Which of 9 crystals of space group P4/mmm has a formation energy of −2.55 eV/atom, within 0.09 eV/atom? We calculate the formation energy for one candidate at a time, using PBEsol in the unnamed code.

Before we begin, it helps to see what is known. Earlier calculations give the following mean nearest-neighbour distances for the candidates.

```
candidate  mean nearest-neighbour distance (Å)
Ba2NbAlO6                                 2.13
FeCu3                                     2.50
Ga3Co2Ir                                  2.49
Y2NiSiS6                                  2.39
HfTiAsC                                   2.38
SrTa2PbO6                                 2.17
LaYGa2O6                                  2.06
InAu2Pd                                   2.86
NaTlPb2I6                                 3.34
```

A trend from earlier results guides the choice. Among crystals of space group P4/mmm, those whose mean nearest-neighbour distance is larger mostly have a formation energy that is higher.

We begin with Ba2NbAlO6. Its formation energy comes out as −3.00 eV/atom.

We are below the target, so the next crystal should have a larger mean nearest-neighbour distance. HfTiAsC fits, with 2.38 Å, and gives −0.38 eV/atom.

A straight line through the last two results puts the target at a mean nearest-neighbour distance of about 2.17 Å. Of the crystals left, SrTa2PbO6 comes nearest, with 2.17 Å. It gives −2.53 eV/atom.

That is close enough to −2.55 eV/atom, and the search ends with this crystal.